For 14 films with (100) faces that contain oxygen, the question is which one reaches an ionisation energy of 8.879 eV within 0.200 eV. One candidate after another is calculated with r2SCAN, using VASP 6.6.1. For the relaxation of the structures, which was done first, PBEsol was used. For each candidate, the band gap is known from earlier calculations and is given here.

| candidate | crystal structure | film | band gap (eV) |
|---|---|---|---|
| SiO2(100) | Pna2_1 | 5.1 Å | 6.371 |
| HfSiO4(100) | P4/nbm | 7.5 Å | 4.535 |
| NbAlO4(100) | C2/m | 5.8 Å | 4.156 |
| KLaTiO4(100) | P4/nmm | 7.6 Å | 3.339 |
| Al2O3(100) | C2/m | 22.9 Å | 5.156 |
| SiGeO4(100) | Pmn2_1 | 8.3 Å | 1.749 |
| GeO2(100) | P4_32_12 | 10.0 Å | 3.740 |
| Y2Si3N4O3(100) | P-42_1m | 11.4 Å | 2.021 |
| HfO2(100) | P4_2/nmc | 10.7 Å | 4.310 |
| Y2TeO2(100) | I4/mmm | 3.9 Å | 1.572 |
| Ca2SnO4(100) | Pbam | 8.6 Å | 2.118 |
| TiVO4(100) | Cmmm | 12.9 Å | 0.218 |
| Y3P3S2O10(100) | – | 10 Å, S at the surface | 3.277 |
| Mg2CdO3(100) | C2/m | 19.8 Å | 2.285 |

Guided by earlier results for films with (100) faces that contain oxygen, in which a larger band gap mostly came with a higher ionisation energy, the search picks its candidates accordingly.

1. The search starts with Y2TeO2(100), whose ionisation energy is found to be 4.646 eV.
2. This is too low, so a crystal with a larger band gap comes next: SiO2(100), whose band gap is 6.371 eV. It gives 8.807 eV.

That crystal meets the target of 8.879 eV, and the search stops here.